At which share of Te replaced by Se does GeSn2Te4 (C2/m) have a formation energy of -0.143 eV/atom, within 0.007 eV/atom? We answer this question with HSE06 calculations in the unnamed plane-wave code. We can only run the calculations at 0, 25, 50, 75 and 100 %.

The first run, at 50 %, gives -0.171 eV/atom. This is too low, and one run does not show which way to move, so we make a second run at 0 %. It gives -0.128 eV/atom.

We fit a straight line to the last two runs and find the target at roughly 17 %. Running at 25 %, the nearest available setting, gives -0.164 eV/atom. The target of -0.143 eV/atom lies between the results for 0 % and 25 %, two neighbouring settings, but neither result falls within the tolerance. The closest is 0 %, with -0.128 eV/atom. A straight line between the two results reaches the target at about 10 %.